For TiSi2O6 (C2), the strain along [010] under uniaxial stress is varied until the volume per atom equals 14.9 Å³ within 0.1 Å³. Each run uses rigid-ion Morse in LAMMPS 22 Jul 2025. Only the settings 0, +1.2, +2.4 and +3.6 % are accessible to the calculations.

The first run, at +2.4 %, gives 14.7 Å³.

+3.6 % is chosen next because the value so far is too low and stretching a crystal usually gives it more volume. It gives 14.9 Å³. This is within the tolerance of the target, and the search stops after two runs.